Aim of these runs: find the biaxial strain in the (0001) plane at which the density of AlInAsP (R3m) comes to 4.22 g/cm³ within 0.01 g/cm³. Method: GFN1-xTB, program: tblite 0.8.0. The settings available to me are 0, +1, +2 and +3 %, and no others.

First run at 0 %: 4.36 g/cm³. The last result is too high, and stretching a crystal usually lowers its density. I therefore chose +1 % as the next setting. Result: 4.31 g/cm³. Taking the last two points as a straight line puts the target at roughly +2.8 %, so I go to +3 %, the nearest setting. It gives 4.20 g/cm³. The target is bracketed by +1 % and +3 %. Next run at +2 %: 4.25 g/cm³. Search finished with no setting inside the tolerance. +2 % and +3 % sit next to each other and their results enclose 4.22 g/cm³. The better of the two is +3 %, giving 4.20 g/cm³. A straight line through both results crosses 4.22 g/cm³ at about +2.6 %.